Tuning the minimum direct gap of ScInCu2O4 (C2/m) by biaxial strain in the (001) plane

The target is a minimum direct gap of 1.297 eV for ScInCu2O4 (C2/m), with a tolerance of 0.009 eV. The biaxial strain in the (001) plane is varied between runs, each calculated with PBE in CP2K 2026.2. Before these calculations, the structures were relaxed with LDA. At settings other than -3, -2, -1 and 0 %, no runs could be done.

At −3 %, the first calculation yields 1.415 eV. The value from the first run is too high, and that run used the extreme setting. Accordingly, the search continues on the one remaining side with −2 %, which gives 1.356 eV. A linear estimate from the last two results places the target near −1.0 %. The run is made at −1 %, the closest available setting, and yields 1.300 eV. The result therefore agrees with the target of 1.297 eV within the tolerance, and no further run is needed.